The aim was to identify which of 9 crystals of space group P4/mmm that contain oxygen had an elastic constant C33 of 316 GPa within 8 GPa. Candidates were calculated one after the other with MACE-MPA-0 in MACE.

For each candidate, the formation energy had been obtained in earlier calculations. These values are shown below.

```json
[
  {"candidate": "Ba2ZnHgO4", "formation energy (eV/atom)": -1.868},
  {"candidate": "CaCdO2", "formation energy (eV/atom)": -2.144},
  {"candidate": "SrNbAl2O6", "formation energy (eV/atom)": -2.655},
  {"candidate": "LiLaTi2O6", "formation energy (eV/atom)": -3.159},
  {"candidate": "LiLaSn2O6", "formation energy (eV/atom)": -2.189},
  {"candidate": "NaLaPb2O6", "formation energy (eV/atom)": -1.688},
  {"candidate": "Ba3Hf2TaO9", "formation energy (eV/atom)": -3.357},
  {"candidate": "Ba2RuSnO6", "formation energy (eV/atom)": -2.061},
  {"candidate": "CaTiTeO2", "formation energy (eV/atom)": -1.963}
]
```

The selection relied on a trend observed earlier for crystals of space group P4/mmm that contain oxygen: where the formation energy was higher, the elastic constant C33 was mostly lower.

We began with CaCdO2, which gave 176 GPa.

The result fell short of the target, so a candidate with a lower formation energy was calculated next. For LiLaTi2O6, with −3.159 eV/atom, the result was 315 GPa.

This crystal was therefore identified as the one sought, and the search ended after two runs.